### Using biaxial strain in the (0001) plane to adjust the density of ScGaIn2O6 (R3)

The question is this. At which biaxial strain in the (0001) plane does the density of ScGaIn2O6 (R3) reach 5.909 g/cm³, within 0.010 g/cm³? We answer it with calculations using MACE-MPA-0 in MACE. Not every setting can be computed. The runs are limited to -2, -1, 0, +1 and +2 %.

We start at +1 %. The result is 5.983 g/cm³.
Here the result is too high. Since stretching a crystal usually lowers its density, we can tell where to look rather than guess. The next run uses +2 %, and it yields 5.915 g/cm³.
This is within the tolerance of the target, so the search ends after two runs.